The aim is to find the share of Hf replaced by Ti at which the mean nearest-neighbour distance of HfSe2 (Pca2_1) equals 2.52 Å to within 0.01 Å. Calculations were performed with PBEsol in VASP 6.6.1. Calculations are available only at 0, 25, 50, 75 and 100 %.

The search starts at 50 %, with a result of 2.55 Å. As the value is above the target and its dependence on the setting is not yet known, a further run was made at 100 %, yielding 2.49 Å. From a straight line through the previous two runs, the target is expected at about 75 %. The next run was therefore made at 75 % and gives 2.52 Å. The deviation from the target of 2.52 Å is within the tolerance, and the search ends after three runs.